Among 13 crystals that contain aluminium, the aim is to find a crystal with a minimum direct gap of 2.15 eV, within 0.10 eV. The calculations use PBEsol in GPAW and treat one candidate at a time. The table below collects the volume per atom of the candidates, as found in earlier calculations.

| candidate | structure | volume per atom (Å³) |
|---|---|---|
| Al2In4Sb3As3 | C2 | 29.11 |
| ScAl2InO6 | P-3m1 | 10.66 |
| Al8C4S3O | R3m | 14.86 |
| AlGaSe3 | C2/m | 22.14 |
| Al5BN6 | R3 | 9.67 |
| YAlO3 | I4/mcm | 10.03 |
| Al3InAs4 | Amm2 | 24.13 |
| Zn2Al3InO8 | R-3m | 10.30 |
| TaVAl2O8 | Cm | 11.34 |
| Al5SbP4 | I-4 | 21.97 |
| LaTiAlSnO6 | F-43m | 11.32 |
| SrZrAl2O6 | I-42m | 10.15 |
| AlGa5As2P4 | P3m1 | 21.60 |

Since earlier results for crystals that contain aluminium show that those with a larger volume per atom mostly have a smaller minimum direct gap, the volume per atom of each candidate offered a guide to where its minimum direct gap would lie.

For the first candidate, SrZrAl2O6, the calculated minimum direct gap is 2.85 eV.

The result lies above the target. The next candidate therefore has a larger volume per atom: Al8C4S3O, at 14.86 Å³, which gives 0.30 eV.

A straight line through the last two results puts the target at a volume per atom of about 11.44 Å³. Of the candidates left, TaVAl2O8 comes nearest (11.34 Å³), and it gives 2.21 eV.

This matches the target of 2.15 eV, so the search stops with this crystal.